# Finding the biaxial strain in the (001) plane that gives RbClO4 (F-43m) the wanted minimum direct gap

The goal is a minimum direct gap of 7.82 eV for RbClO4 (F-43m), within 0.01 eV. We vary the biaxial strain in the (001) plane and calculate each setting with PBE0@PBE in GPAW 26.7.0. We take the structures from an earlier relaxation with PBE. We can run the calculations only at -1.2, 0, +1.2 and +2.4 %.

The first run, at 0 %, gives 7.80 eV. The result falls short, and a single run does not tell us which way to move. A run at −1.2 % gives 7.82 eV. That is close enough to the target of 7.82 eV, and the search ends.